Which number of layers brings the ionisation energy of WS2 (P6_3/mmc) to 5.094 eV, within 0.020 eV, was established by successive PBE+SOC calculations with GPAW 26.7.0. Before the calculations, the structures were relaxed with PBE+D3(BJ). Calculations are available only at 1, 2, 3 and 4 layers, so the search is confined to these settings.

At 2 layers, the initial run yields 5.266 eV. Since the value exceeds the target and one run gives no indication of direction, the next calculation is placed at 1 layer, yielding 5.475 eV.

The previous step went the wrong way, so the setting was moved in the opposite direction, to 3 layers, where the value is 5.136 eV. A further step in the same direction, to 4 layers, yields 5.089 eV. This is close enough to the target of 5.094 eV, and the search ended after four runs.